Runs with optB88-vdW in CP2K are used to find the biaxial strain in the (0001) plane at which AlTlSeS (R3m) has a density of 6.00 g/cm³, to within 0.01 g/cm³. Calculations are available only at the following settings: 0, +0.75, +1.5 and +2.25 %.

A first calculation at 0 % gives 6.19 g/cm³.

The next run uses +1.5 % and gives 6.07 g/cm³. This choice follows from the value so far being too high, since stretching a crystal usually lowers its density.

On a straight line through the two latest runs, the target falls at about +2.38 %. At +2.25 %, the nearest setting, the value is 6.00 g/cm³.

This value is acceptable, being within the tolerance, and the search concludes with three runs in all.